The search covers 12 crystals with the Heusler structure, with the aim of finding a longitudinal speed of sound of 5.07 km/s (tolerance 0.10 km/s). Candidates were calculated one after another with MACE-MPA-0 in MACE 0.3.16. The table below lists the volume per atom of each candidate as known from earlier calculations.

| candidate | volume per atom (Å³) |
|---|---|
| Ca2LiGa | 26.156 |
| TmInAu2 | 20.999 |
| MnInCo2 | 13.653 |
| Ca2LiIn | 29.245 |
| TaAlRu2 | 14.762 |
| Li2LaGa | 20.278 |
| GaFeCo2 | 11.797 |
| Li2TmIn | 19.712 |
| Ca2LiTl | 28.890 |
| LiCrRu2 | 12.302 |
| Ac2ZnSn | 32.566 |
| LiTaRu2 | 14.378 |

The choice of candidates relied on earlier results for crystals with the Heusler structure, in which the longitudinal speed of sound is mostly lower where the volume per atom is larger.

Starting with Ca2LiTl, the longitudinal speed of sound comes out as 3.35 km/s. Too low. Moving to a smaller volume per atom, the next candidate is Li2TmIn (19.712 Å³), which yields 3.84 km/s. The value lies below the target. LiCrRu2, whose volume per atom is smaller at 12.302 Å³, was calculated next and gives 5.35 km/s. Connecting the last two results by a straight line gives a volume per atom of about 13.676 Å³ for the target. The next candidate, MnInCo2 (13.653 Å³), gives 5.13 km/s. This crystal meets the criterion, and the search stops here.